Objective: find the pressure at which the band gap of AlB3N4 (Pmm2) reaches 3.65 eV, within 0.02 eV. Method: HSE06@PBE calculations in GPAW. Structural relaxation was done separately, with PBE+D3(BJ), prior to these calculations. Only the settings 0, 1, 2, 3 and 4 GPa can be run.

Starting at 4 GPa, the calculation gives 3.46 eV. The first run used an end setting of the range and the result was too low. Only settings on one side remain. The next run uses 2 GPa, which gives 3.66 eV. The target of 3.65 eV is met within tolerance, and the search stops here. For reference, interpolating between runs gives about 2.10 GPa for exactly 3.65 eV.